This search aims to identify, among 13 crystals of space group Pnnm, one whose density of states near the Fermi level equals 0.087 states/eV per atom within 0.010 states/eV per atom. The density of states near the Fermi level of each candidate is computed individually with PBEsol in Quantum ESPRESSO 7.5. Values of the volume per atom from earlier calculations are available for all candidates and are collected below.

| candidate | volume per atom (Å³) |
|---|---|
| NiAs2 | 16.06 |
| CuAuSn2 | 20.46 |
| CdAg3 | 17.31 |
| CrB4 | 7.22 |
| VS2 | 15.51 |
| FeSb2 | 19.33 |
| CoSb2 | 19.62 |
| ScTaO2 | 10.65 |
| CrSb2 | 21.40 |
| RhTe2 | 23.70 |
| PtGe2 | 17.38 |
| CuS2 | 15.74 |
| MnO2 | 9.01 |

For crystals of space group Pnnm, the density of states near the Fermi level is mostly higher where the volume per atom is larger, according to earlier results. This relation informs the selection.

The first calculation concerns CuS2. Its density of states near the Fermi level comes out at 0.410 states/eV per atom.

To bring the result down, a candidate with a smaller volume per atom is needed. The next calculation is for CrB4, with a volume per atom of 7.22 Å³, and gives 0.084 states/eV per atom.

This crystal is therefore the one sought, and the search ends here.